# Screening of crystals that contain tantalum for a target formation energy

The task was to find which of 10 crystals that contain tantalum has a formation energy of -1.26 eV/atom, within 0.03 eV/atom. The formation energy was calculated for one candidate at a time with optB88-vdW in VASP 6.6.1. For all candidates, the mean atomic mass was available beforehand, as listed below.

```
candidate  structure  mean atomic mass (u)
TaRu3       P6_3/mmc                   121
TaNbW2       Heusler                   160
TaNbN2          Amm2                    75
TaW2Mo       Heusler                   161
Ta3Rh          Pm-3n                   161
LuYZrTa         Pmm2                   134
TaCo2Ru       P4/mmm                   100
Ta3In         P4/mmm                   164
Ta4CoP        P4/mcc                   136
Ta2AsP            Pc                   117
```

Previous results for crystals that contain tantalum had shown that a higher mean atomic mass was mostly accompanied by a higher formation energy, and the next pick was based on this.

The first candidate was Ta3In, with a formation energy of 0.07 eV/atom. Too high. The next candidate, TaNbN2, had a lower mean atomic mass (75 u) and gave -1.25 eV/atom. This crystal matched the requirement, and the search ended after two runs.